## Tuning the volume per atom of SiO2 (rutile) by biaxial strain in the (001) plane

SiO2 (rutile), volume per atom. Want 8.44 Å³, within 0.04 Å³. Will scan biaxial strain in the (001) plane. PET-OMat-S calculations in UPET. The available settings are -3, -1.5, 0, +1.5 and +3 %. Nothing in between can be run.

Run 1, at 0 %, gives 8.05 Å³.

Value too low at this point. Stretching a crystal usually gives it more volume, so we try +3 % next. The run gives 8.42 Å³.

Close enough to 8.44 Å³. Search done after two runs.